This section identifies which of 11 crystals of four elements reaches a Young's modulus of 143.3 GPa to within 9.0 GPa. Each candidate is calculated in turn with PET-OMat-S in UPET. The volume per atom of each candidate is known from earlier calculations and is listed below.

| candidate | structure | volume per atom (Å³) |
|---|---|---|
| MnAlNiAu | Pmmm | 13.95 |
| Pd2Sb2PCl | P2_1 | 21.06 |
| TiCo2MoSi2 | Pmc2_1 | 12.76 |
| Nb3Co2NiRu6 | Pmm2 | 14.00 |
| La2ZnAg2Sn | Pc | 25.40 |
| La2ScFeO6 | R-3 | 12.76 |
| K4Li2AsP | Amm2 | 30.07 |
| Al3Ga3As2N4 | Cm | 14.55 |
| YIr2ReSi2 | Cmmm | 16.60 |
| La2MnSnO6 | C2/m | 13.95 |
| Fe3CoCuPd | Amm2 | 12.31 |

Earlier results for crystals of four elements link a larger volume per atom to a lower Young's modulus in most cases, and the candidates are chosen accordingly.

The calculation begins with Nb3Co2NiRu6 and yields 279.5 GPa. This is above the target, so a crystal with a larger volume per atom is next: La2ZnAg2Sn, with 25.40 Å³. It gives 49.3 GPa. Drawing a straight line through the last two points gives a volume per atom of about 20.74 Å³ for the target. Pd2Sb2PCl, with 21.06 Å³, is the nearest of those left and gives 54.5 GPa. The value is too low. We therefore turn to Al3Ga3As2N4, whose volume per atom is smaller at 14.55 Å³, and obtain 147.4 GPa. The search is thus complete after four runs, with this crystal as the result.